# The minimum direct gap of Ga3AlN4 (P3m1) as a function of the strain along [0001] under uniaxial stress

The aim here is to find the strain along [0001] under uniaxial stress at which Ga3AlN4 (P3m1) has a minimum direct gap of 2.057 eV, to within 0.010 eV, using LDA in FLEUR MaX-R8.1. We used crystal structures relaxed earlier with PBE. The choice is restricted to the settings -1, 0, +1 and +2 %, since runs are possible at these values only.

At 0 %, the starting point, the result is 2.147 eV.

The result lies above the target. To learn which way to go, we add a run at +1 %, which gives 2.058 eV.

Since this lies within the tolerance, no further runs are needed.